The Debye temperature of ZnGeN2 (R-3m) as a function of biaxial strain in the (0001) plane: locating the target

The question for ZnGeN2 (R-3m) is at which biaxial strain in the (0001) plane its Debye temperature reaches 567.10 K, within 2.00 K. We are answering it with PBEsol calculations in Quantum ESPRESSO. For now, the set of settings we can run is limited to -1, -0.5, 0, +0.5 and +1 %.

The first run, at 0 %, gives 587.33 K.
Since the value is too high and one run can't show the direction, we checked +0.5 % as well, which gives 576.92 K.
A straight line through the last two runs reaches the target at about +0.97 %. The nearest setting we can use is +1 %, which gives 565.80 K.
That is within the tolerance, so the search ends here after three runs.